The aim here is to find the share of Ga replaced by In that gives GaS (P6_3/mmc) a lattice parameter a of 3.843 Å, within 0.010 Å. All runs use PET-OMat-S+D3(BJ), in UPET. Runs are available only at 0, 25, 62.5, 87.5 and 100 %.

The first run, at 25 %, gives 3.665 Å. This lies below the target. To find the direction, a second run is made at 62.5 %. The result is 3.767 Å. A straight line through the last two runs reaches the target at about 90 %. The nearest setting available is 87.5 %. It gives 3.846 Å. This lies close enough to the target of 3.843 Å. The search stops after three runs.